This section describes a search among 14 crystals of two elements for one whose volume per atom equals 16.081 Å³, within 0.600 Å³. Each candidate is calculated individually with vdW-DF-cx in SIESTA 5.4.2. For all candidates, the mean atomic mass is available in advance. The values are as follows.

| candidate | structure | mean atomic mass (u) |
|---|---|---|
| HfCd2 | cubic Laves | 134.44 |
| TiAl3 | I4/mmm | 32.20 |
| GaS | zinc blende | 50.89 |
| HfAl | WC type | 102.74 |
| ZrSe2 | P4_2/nmc | 83.06 |
| PdTe2 | Pbca | 120.54 |
| V3Au | Pm-3n | 87.45 |
| ZnCu | CsCl type | 64.46 |
| Y2O3 | P2_1/m | 45.16 |
| GeSe | rock salt | 75.80 |
| Cd2Pb | antifluorite | 144.01 |
| InAs | rock salt | 94.87 |
| V2C | CdI2 type | 37.96 |
| TiO2 | rutile | 26.62 |

Earlier results for crystals of two elements show that those with a higher mean atomic mass mostly have a larger volume per atom. This relation is used to guide the choice of candidates. InAs is taken as the first candidate. The calculated volume per atom is 23.247 Å³. Since the result exceeds the target, the next candidate should have a lower mean atomic mass. GaS, at 50.89 u, is selected and yields 25.667 Å³. Against the expected trend, GaS lies further from the target than before. The mean atomic mass evidently does not determine the result alone, and the search proceeds. Being above the target, this result points to a crystal with a lower mean atomic mass. TiAl3, whose mean atomic mass is 32.20 u, gives 15.833 Å³. The target of 16.081 Å³ is met by TiAl3, which gives 15.833 Å³. In total, three runs were required.